Crystals of space group P-6m2 screened for a given elastic constant C44

Among 11 crystals of space group P-6m2, we looked for a crystal with an elastic constant C44 of 213.54 GPa, within 6.00 GPa. Each candidate was calculated separately with PET-MAD-S 1.6 in UPET.

We started from the volume per atom of the candidates, which earlier calculations had already provided, as given below.

```
candidate  volume per atom (Å³)
Nb2AsP                     16.7
HfRuWC                     13.8
Cr2CO                       8.4
W2Mo3N5                    10.1
Ta2NbCN2                   11.1
KPb2PCl2                   29.0
HfPt4Ge                    16.3
Pt4GePb                    16.9
TiNbAlC                    14.1
ZrHfN2                     11.8
Al2In3Ag3                  20.2
```

Previous results for crystals of space group P-6m2 pointed to a lower elastic constant C44 in those with a larger volume per atom, and this served as the guide for the search. First, Pt4GePb was calculated, giving an elastic constant C44 of 7.86 GPa. With the result too low, we chose Cr2CO, whose volume per atom of 8.4 Å³ was smaller. Its calculation gave 209.94 GPa. With this result close enough to 213.54 GPa, the search among the crystals was complete.